Using VASP with PBE+D3, I searched for the strain along [0001] under uniaxial stress at which the uniaxial stress of CdS (wurtzite) comes to 1.530 GPa, within 0.100 GPa. Calculations were possible at -2.4, -1.2, +1.2 and +2.4 %, and at no other settings.

At +1.2 % the result is 0.778 GPa. The value so far is too low. Since more stretching needs more tensile stress, the next run goes to +2.4 %, which gives 1.587 GPa. This one is inside the tolerance, and the search ends with two runs. For exactly 1.530 GPa, interpolation between the runs gives roughly +2.32 %.